Consider HfN (rock salt). Calculations with PBE in VASP 6.6.1 are used to find the strain along [001] under uniaxial stress at which its maximum zone-centre phonon frequency without LO shift equals 517 cm⁻¹, to within 4 cm⁻¹. Only the settings -3, -2, -1 and 0 % are open to calculation, so the search proceeds over this list alone.

The first run, at 0 %, gives 488 cm⁻¹.

The value from the first run, made at an extreme setting, is too low. Because no setting lies further out on that side, the search must turn toward the others, and the next run, with -1 %, gives 516 cm⁻¹. That is close enough to 517 cm⁻¹ to meet the tolerance, and the search is therefore finished.